Which of 13 crystals that contain titanium has a minimum direct gap of 1.68 eV, within 0.08 eV? The minimum direct gap is calculated with r2SCAN+rVV10 in the unnamed plane-wave code, one candidate at a time. The candidates and their mean nearest-neighbour distances, as obtained in earlier calculations:

| candidate | mean nearest-neighbour distance (Å) |
|---|---|
| TiNiGe (half-Heusler) | 2.43 |
| CaTiO3 (R-3) | 1.96 |
| Ti3Pb2O8 (C2/m) | 2.00 |
| Ti3SnPb2O9 (P-3m1) | 2.12 |
| ZrTiPb2O6 (I4mm) | 2.05 |
| Ba2ZrTiO6 (Amm2) | 2.13 |
| HfTiO4 (Pmmn) | 1.97 |
| KTi2BiO6 (I-42m) | 2.07 |
| Sr2ZrTiO6 (I4/m) | 2.10 |
| Sr2TiO4 (I4/mmm) | 2.10 |
| Ba2ZrTiO6 (P4/mmm) | 2.17 |
| TiSnSe2S2 (P3m1) | 2.55 |
| BaHfTi2O7 (Imma) | 2.01 |

In earlier results for crystals that contain titanium, mean nearest-neighbour distances and minimum direct gaps mostly move in opposite directions: a larger mean nearest-neighbour distance, a smaller minimum direct gap. The selection follows this trend. The calculation for TiSnSe2S2, the first candidate, yields 0.49 eV. Too low, so next comes a crystal with a smaller mean nearest-neighbour distance: TiNiGe, at 2.43 Å. It gives 1.65 eV. That is the crystal sought. Search complete after two runs.